The question for GaIn3O6 (R3) is at which biaxial strain in the (0001) plane its band gap reaches 3.098 eV, within 0.020 eV. We are answering it with HSE06 calculations in VASP 6.6.1. For the geometry, we relied on structures relaxed earlier with PBEsol. The available settings are -2.4, -1.6, -0.8 and 0 %, and nothing in between can be run.

We started at -0.8 % and got 3.144 eV. Since the value is too high and one run can't show the direction, we checked -2.4 % as well, which gives 3.246 eV. A linear estimate from the last two runs points to about -0.08 %. The nearest available setting is 0 %, and it gives 3.060 eV. Between the neighbouring settings -0.8 % and 0 % lies the target of 3.098 eV, and neither result lands within the tolerance. The nearest is 0 % at 3.060 eV. For reference, a straight line through both results hits 3.098 eV at about -0.36 %.